## Screening aluminium-doped crystals for a given maximum gap near the Fermi level

We search 9 aluminium-doped crystals for a maximum gap near the Fermi level of 0.435 eV, within 0.060 eV. Each candidate is calculated in turn with PBE in CP2K.

The distance to the site's neighbours of each candidate is known from earlier calculations. The values are listed below.

| candidate | crystal structure | defect | mean distance to neighbours (Å) |
|---|---|---|---|
| ScZnInO4 | R3m | Al-doped, cell of 28 atoms | 2.04 |
| Ge3N4 | P6_3/m | Al-doped, cell of 28 atoms | 1.86 |
| TiSiC2 | P3m1 | Al-doped, cell of 36 atoms | 2.01 |
| HfSnSe2S2 | C2 | Al-doped, cell of 30 atoms | 2.33 |
| Sc3InN4 | Pmmm | Al-doped, cell of 32 atoms | 2.18 |
| Si3Ge | Pm | Al-doped, cell of 24 atoms | 2.44 |
| SiGeO4 | Cmmm | Al-doped, +1% biaxial strain in the (001) plane, cell of 24 atoms | 1.89 |
| Si7Ge | P-43m | Al-doped, cell of 64 atoms | 2.43 |
| Si2Ge | P3m1 | Al-doped, cell of 24 atoms | 2.44 |

The choice follows a trend seen in earlier results for aluminium-doped crystals. Those with a larger distance to the site's neighbours mostly have a smaller maximum gap near the Fermi level.

1. Al-doped Si3Ge is calculated first. It gives 0.371 eV.
2. This is too low. So a crystal with a smaller distance to the site's neighbours is next: Al-doped Si7Ge, with a distance to the site's neighbours of 2.43 Å. It gives 0.434 eV.

The crystal matches the target within the tolerance. The search ends.